The task is to find, among 10 crystals of space group Pm-3m, a crystal whose elastic constant C12 is 53.70 GPa within 5.00 GPa. We use SevenNet-0 in SevenNet and calculate one candidate after the other.

Earlier calculations give the volume per atom of each candidate, listed in the table below.

| candidate | volume per atom (Å³) |
|---|---|
| MgZn3Se4 | 19.9 |
| Bi | 35.3 |
| Hf3AlC | 18.1 |
| Ca3PbF8 | 14.9 |
| Lu3PbS4 | 21.5 |
| Ta4N | 16.1 |
| V4N | 11.7 |
| Pd3RuSi8 | 16.0 |
| Nb4N | 16.3 |
| Sr3InO | 28.3 |

To choose the next candidate, we use a trend seen in earlier results for crystals of space group Pm-3m: those with a larger volume per atom mostly have a lower elastic constant C12. We start with V4N. Its elastic constant C12 is 267.44 GPa. That is too high, so the next candidate should have a larger volume per atom: Sr3InO, with 28.3 Å³. It gives 35.63 GPa. That is too low, so the next candidate should have a smaller volume per atom: Lu3PbS4, with 21.5 Å³. It gives 31.45 GPa. The result for Lu3PbS4 is further off, although the rule of thumb said otherwise. This shows that the volume per atom does not tell the whole story. We go on. Since we are below the target, we move to a smaller volume per atom and try Hf3AlC, with a volume per atom of 18.1 Å³. This gives 75.35 GPa. Drawing a straight line through the last two points, we expect the target at a volume per atom of about 19.8 Å³. We pick MgZn3Se4, whose volume per atom of 19.9 Å³ is nearest, and get 50.95 GPa. The result is within the tolerance, and this crystal is the one the search was after.